**Search over share of Te replaced by S for a specified band gap of Ga2TeSe (single layer)**

We require the share of Te replaced by S that brings the band gap of Ga2TeSe (single layer) to 2.557 eV (tolerance 0.030 eV). Runs were made with the unnamed plane-wave code at the r2SCAN level. Only the settings 0, 33.3, 66.7 and 100 % are available for calculation.

At 33.3 % the result is 2.293 eV. That is too low. To establish the direction, a second run at 66.7 % was made, giving 2.577 eV. The result is within tolerance of the target of 2.557 eV, and the search closes here.